The question addressed by these r2SCAN+D3(BJ) calculations in the unnamed plane-wave code is at which strain along [11-20] under uniaxial stress the density of Bi2Te2Se (R-3m) equals 7.514 g/cm³, within a tolerance of 0.005 g/cm³. Only the settings 0, +1.5, +3 and +4.5 % were available for the runs.

At +1.5 %, the first calculation gives a value of 7.546 g/cm³. At this point the result is too high. It is known that stretching a crystal usually lowers its density. This points the search toward +4.5 %, where the value is 7.486 g/cm³. A linear estimate from the last two results places the target near +3.1 %, so the next run is at +3 %, the closest available setting. It yields 7.514 g/cm³. This is within the tolerance of the target, so the search ends here.